Adjusting the biaxial strain in the (0001) plane to give MoS2 (R3m) a chosen volume per atom

Here I looked for the biaxial strain in the (0001) plane that gives MoS2 (R3m) a volume per atom of 17.28 Å³, allowing a deviation of 0.03 Å³. All runs used PBE+D3(BJ) in VASP. One thing to be aware of is that the setting cannot be varied freely. Runs are possible at -1, -0.5, 0, +0.5 and +1 % and at no other values.

A first run at 0 % gives 17.17 Å³. The current result is too low, and stretching a crystal usually gives it more volume. Putting those two together, the next setting to try was +0.5 %. It gave 17.30 Å³. That is within the tolerance, so the search stops here. Exactly 17.28 Å³ would lie at about +0.423 %, judging by interpolation between the runs.